Objective: a formation energy of -2.59 eV/atom ± 0.10 eV/atom among 13 crystals that contain titanium. Method: PBE in GPAW, one candidate per run.

For each candidate, the volume per atom from earlier calculations is as follows.

```
candidate   structure  volume per atom (Å³)
TiAl2Co2W        Imm2                 13.39
Sr2TiSnO6        Pmm2                 13.12
TiTaPb2O6      P4/mmm                 13.16
Ti2TaVSi8        C222                 13.99
Ti3SiO8          Immm                 10.03
TiRu        CsCl type                 14.62
CaTiBePb2      P4/nmm                 23.61
Ti4Cr2AlSn       R-3m                 15.69
Y2MgTiS6        P-6m2                 23.48
TiTaC            P3m1                 13.53
Ti2NbMoSi8       C222                 14.19
CaTiTeO2       P4/mmm                 18.31
BaTi2SnO6        Amm2                 13.40
```

Guiding rule, from earlier results for crystals that contain titanium: the volume per atom and the formation energy mostly rise together, so a larger volume per atom points to a higher formation energy.

First candidate: TiRu. Calculated formation energy: -0.73 eV/atom. Above target. The next candidate, Ti3SiO8, has a smaller volume per atom of 10.03 Å³ and returns -2.84 eV/atom. Too low. Moving to a larger volume per atom, TiTaPb2O6 (13.16 Å³) is calculated and yields -2.17 eV/atom. The result is too high. Sr2TiSnO6, with a smaller volume per atom (13.12 Å³), follows and gives -2.64 eV/atom. This crystal meets the target, and no further candidates need to be checked.